## Finding the biaxial strain in the (001) plane that gives FeCoCuAu (Pmm2) a chosen mean nearest-neighbour distance

Using GPAW 26.7.0 with PBE, we search for the biaxial strain in the (001) plane at which the mean nearest-neighbour distance of FeCoCuAu (Pmm2) equals 2.5167 Å within 0.0010 Å. Calculations can only be run at the following settings: -1.6, -0.8, 0, +0.8 and +1.6 %.

The first calculation is made at 0 % and gives 2.5255 Å. At this stage the value is too high. We know that stretching a crystal usually moves its atoms apart, so we move to -0.8 % and obtain 2.5209 Å. A linear estimate from the last two runs puts the target at about -1.53 %. The nearest setting we can use is -1.6 %, giving 2.5174 Å. This result is close enough to the target, so no further runs are needed.